# Searching among crystals that contain aluminium for a given effective hole mass

The goal is a crystal with an effective hole mass of 0.573 mₑ, within 0.010 mₑ, from among 9 crystals that contain aluminium. Each candidate is computed separately using PBE+D3(BJ) in VASP 6.6.1. Earlier calculations provide the following band gap for the candidates.

```
candidate	structure	band gap (eV)
Al2Ga5InS8	P3m1	1.3
Al4In4Se5S3	Pm	1.1
Al2AsP	R3m	1.3
Al2Ga2Te2SeS	P3m1	0.7
Li3Al2GaS6	C2	2.0
AlPSe4	I222	1.0
Al2GaB3As3N3	P-62m	0.5
AlGaIn4Se3S3	Cm	1.3
Al2Ga2InAs5	I-4m2	0.6
```

Among crystals that contain aluminium, a larger band gap has mostly gone with a larger effective hole mass in earlier results. The choice of candidates follows this. For the first candidate, Al4In4Se5S3, the calculated effective hole mass is 0.342 mₑ. Since the value is too low, the search moves to a larger band gap. Al2Ga5InS8, with 1.3 eV, gives 0.568 mₑ. The search is complete. This crystal is the one that was looked for.